We sought the volume per atom at which BeTe (zinc blende) had a pressure of −1.1 GPa, within 0.4 GPa, and answered the question with revPBE in VASP. Only the settings 9.088, 21.254, 22.28, 23.249 and 23.672 Å³ were open to calculation.

At 22.28 Å³, the first calculation yielded 2.5 GPa.

The value obtained so far was too high. Since a smaller volume means a higher pressure, the next run used 23.672 Å³, which gave −0.9 GPa.

It fell within the tolerance, so the search stopped at this point.